The target is a lattice parameter a of 3.7003 Å for GaBSbP (P3m1), within 0.0040 Å, and the setting to find is the pressure. The runs used PBEsol in VASP 6.6.1. The setup allows runs at 0, 1.5, 3 and 6 GPa and at no other settings.

The first run, at 0 GPa, gives 3.7415 Å. The value so far is too high. Since pressure usually shortens the lattice parameters, the next run was 1.5 GPa, which gave 3.7213 Å. Drawing a straight line through the last two results puts the target near 3.1 GPa. I ran the nearest setting, 3 GPa, and got 3.7022 Å. That is within the tolerance of the target, so the search ends here.